Choice of a crystal among crystals that contain zirconium by maximum atomic spin moment

Which of 14 crystals that contain zirconium has a maximum atomic spin moment of 0.69 μB, within 0.10 μB? The maximum atomic spin moment is calculated with WC in SIESTA 5.4.2, one candidate at a time. Before these calculations, the structures had been relaxed with PBE.

The following table lists the density of states near the Fermi level for every candidate, taken from earlier calculations.

```
candidate            DOS within 0.2 eV of the Fermi level (states/eV per atom)
ZrTiNbO6 (P3m1)                                                           0.46
ZrHfCo6B (P4mm)                                                           0.77
Zr2TiSe6 (Immm)                                                           0.59
ZrCo6Mo (Pmm2)                                                            1.18
Zr2TiS6 (Immm)                                                            0.45
ZrRuPb2O6 (C2/m)                                                          0.30
ZrTaCoSi2 (I-4m2)                                                         0.70
Ba2ZrRuO6 (Fm-3m)                                                         0.27
Sr2ZrRuO6 (C2/m)                                                          0.27
Ca2ZrRuO6 (C2/m)                                                          0.30
Zr3Co3Si2Ge (P-62m)                                                       0.71
ZrNi5 (F-43m)                                                             1.20
ZrHfCrN3 (I4mm)                                                           0.31
ZrNbCrN3 (I4mm)                                                           0.36
```

For crystals that contain zirconium, earlier results link a higher density of states near the Fermi level to a smaller maximum atomic spin moment in most cases. The choice of the next candidate follows this trend.

Starting with ZrTaCoSi2, the result is 1.12 μB. This is too high, so the next candidate has a higher density of states near the Fermi level: ZrHfCo6B, at 0.77 states/eV per atom. It gives 0.65 μB. This crystal meets the target of 0.69 μB within the tolerance and is the one that was looked for.